### Solution: picking one of the films that contain scandium with a set density of states near the Fermi level

Using PBEsol in Quantum ESPRESSO, candidates among 10 films that contain scandium are calculated one by one until one has a density of states near the Fermi level within 0.03 states/eV per atom of 0.30 states/eV per atom. Earlier calculations give the following values of mean nearest-neighbour distance for the candidates.

```
candidate	crystal structure	film	mean nearest-neighbour distance (Å)
ScBC(11-20)	P6_3/mmc	4.4 Å	1.8635
ScNbSi4(110)	F222	4.2 Å	2.5067
Sc2Al(10-10)	–	13 Å, Sc at the surface	2.8485
ScTaAl2(100)	Pmn2_1	5.7 Å	2.7060
SrScSi2Sn2(010)	Amm2	8.5 Å	2.8313
YSc(11-20)	WC type	6.9 Å	3.2180
Sc5Al2B14(11-20)	–	11 Å, Al at the surface	1.9790
Sc2ZnPb(110)	P4/mmm	4.9 Å	2.8180
ScS(001)	rock salt	15.4 Å	2.5096
ScNbC2(11-20)	R-3m	9.5 Å	2.1235
```

To choose the next candidate, use the trend seen earlier for films that contain scandium: those with a larger mean nearest-neighbour distance mostly have a higher density of states near the Fermi level.

First comes Sc5Al2B14(11-20). Its density of states near the Fermi level is 0.26 states/eV per atom. Below the target: a larger mean nearest-neighbour distance is needed, and ScNbC2(11-20), at 2.1235 Å, gives 0.30 states/eV per atom. The search therefore ends here, after two runs, with the crystal that reaches 0.30 states/eV per atom.